For HfSiO4 (Cmmm), I searched for the strain along [001] under uniaxial stress that gives a band gap of 2.358 eV within 0.006 eV, using calculations with r2SCAN+rVV10 in VASP. Before these calculations, I had relaxed the crystal structures with PBE. Runs were possible only at -1.5, -0.75, 0, +0.75 and +1.5 %, so I had to choose from these values.

At 0 %, where I began, the value came out as 2.390 eV. The first result was too high. To see which direction would bring it down, I also calculated at -1.5 % and got 2.323 eV.

From a linear estimate based on the last two runs, the target should be at about -0.72 %. I ran the closest available setting, -0.75 %, and got 2.357 eV. Since this lies within the tolerance, I took it as the final result and stopped.